# Setting the band gap of BeO (P4_2/mnm) by varying the strain along [100] under uniaxial stress

For BeO (P4_2/mnm), we look for the strain along [100] under uniaxial stress that brings the band gap to 8.93 eV, within 0.01 eV. The runs are done with HSE06 in VASP. The crystal structures had been relaxed with r2SCAN before these calculations. Runs can only be done at 0, +1.5, +3 and +4.5 %. Nothing in between is available.

The first run, at 0 %, gives 9.15 eV. With the first run at an extreme setting giving too high a value, there was only one way to go, and +3 % was run next, giving 9.02 eV. A straight line through the two latest runs crosses the target at about +5.1 %. The run at +4.5 %, nearest to this, gives 8.94 eV. This meets the tolerance, which ends the search after three runs.